# A search of crystals of space group P6/mmm for a given entropy at 298 K

Goal: an entropy at 298 K of 30 J/(K·mol of atoms), within 1 J/(K·mol of atoms), among 14 crystals of space group P6/mmm. Candidates are run singly with PET-OMAD-S in UPET.

For each candidate, the mean nearest-neighbour distance is available from earlier calculations. The values are as follows.

```
candidate,mean nearest-neighbour distance (Å)
YZr3B8,2.0578
ZrB2,2.0574
NbB2,2.0017
VB2,1.9072
ScB2,2.0393
SrPd5,2.7429
Hf3NbB8,2.0202
Hf3TaB8,2.0169
LaRu3B2,2.3233
TaB2,1.9962
YCo3B2,2.1944
SrZn5,2.7001
Mg3ScB8,2.0066
Ti,2.6696
```

Earlier results for crystals of space group P6/mmm mostly pair a larger mean nearest-neighbour distance with a higher entropy at 298 K. The next candidate is chosen on that basis.

Candidate one, YZr3B8, yields 13 J/(K·mol of atoms).

Ti follows, chosen for its larger mean nearest-neighbour distance of 2.6696 Å. Result: 30 J/(K·mol of atoms).

The result lies within the tolerance, so the search stops at this crystal.